Biaxial strain in the (100) plane and the volume per atom of BaSrRu2O6 (P4/mmm)

The task is to find the biaxial strain in the (100) plane that brings the volume per atom of BaSrRu2O6 (P4/mmm) to 12.268 Å³. A deviation of up to 0.010 Å³ is accepted. We use PBEsol in VASP 6.6.1. The available settings are -1.5, -1, -0.5 and 0 %. No others can be used.

First, a run at 0 %. It gives 12.349 Å³. A value that is too high calls for a change of setting. Since stretching a crystal usually gives it more volume, the change went toward -1 %. This gave 12.197 Å³. A straight line through the last two runs reaches the target at about -0.53 %. The nearest available setting is -0.5 %. It gives 12.267 Å³. The result lies within the tolerance. No further runs are needed.